### Share of Al replaced by In and the lattice parameter a of Al4Sb3As (Amm2)

Problem: determine the share of Al replaced by In that gives Al4Sb3As (Amm2) a lattice parameter a of 4.3199 Å ± 0.0100 Å. Method: PET-OMAD-S, as run in UPET. Calculations are available only at the following settings: 0, 25, 50, 75 and 100 %.

The search starts at 50 %. The result there is 4.3997 Å.

The result exceeds the target, but from one run alone the direction of change is unknown. A second run at 0 % gives 4.2681 Å.

The last two results, joined by a straight line, meet the target at about 20 %. At 25 %, the available setting closest to this, the result is 4.3198 Å.

The result lies within the tolerance of the target value, and the search stops after three runs.

The table below lists all runs described above, in the order in which they were made.

```
share replaced (%)   a (Å)
50                  4.3997
0                   4.2681
25                  4.3198
```